# Strain along [11-20] under uniaxial stress as a means of setting the band gap of LiNbO2 (P6_3/mmc)

We seek the strain along [11-20] under uniaxial stress at which the band gap of LiNbO2 (P6_3/mmc) equals 1.482 eV to within 0.009 eV. The calculations use PBEsol as implemented in VASP. Runs are limited to -3, -2, -1 and 0 %, and no intermediate settings are available.

A first calculation is made at 0 % and gives 1.664 eV.

A value that is too high at the outermost setting leaves only one direction for the search. The next run therefore used −2 %, and the value obtained was 1.540 eV.

Drawing a straight line through the two most recent points gives about −2.9 % for the target. The closest setting we can use is −3 %, and it yields 1.486 eV.

This agrees with the target of 1.482 eV within the tolerance, and the search ends after three runs.

The following table collects all of these runs in the sequence in which they were performed.

| strain (%) | band gap (eV) |
|---|---|
| 0 | 1.664 |
| −2 | 1.540 |
| −3 | 1.486 |